Runs with LDA in VASP are used to find the strain along [100] under uniaxial stress that brings the volume per atom of Al4InSbAs4 (Imm2) to 24.765 Å³, within 0.030 Å³. Calculations are available only at -2.4, -1.2, 0, +1.2 and +2.4 %.

A first run at 0 % yields 24.614 Å³.
So far the result is too low, and stretching a crystal usually gives it more volume. The search therefore continues with +2.4 %, giving 24.875 Å³.
Through the last two results, a straight line meets the target at about +1.4 %, so the next run is at +1.2 %. It gives 24.747 Å³.
This is within the tolerance, so the search ends after three runs.